### Dependence of the lattice parameter a of Cu3Ir (Cmmm) on pressure

Calculations with GPAW 26.7.0 at the r2SCAN level are used to find the pressure at which Cu3Ir (Cmmm) has a lattice parameter a of 2.6468 Å ± 0.0010 Å. The data set contains runs at 0, 4, 8 and 12 GPa and at no other settings.

The search starts at 0 GPa, which gives 2.6745 Å. The current value is too high. Since pressure usually shortens the lattice parameters, the next setting is 4 GPa, which gives 2.6646 Å. From the last two points, a straight line predicts the target at about 11.2 GPa. Running at 12 GPa, the nearest available value, gives 2.6465 Å. With 2.6465 Å at 12 GPa, the target of 2.6468 Å is met after three runs.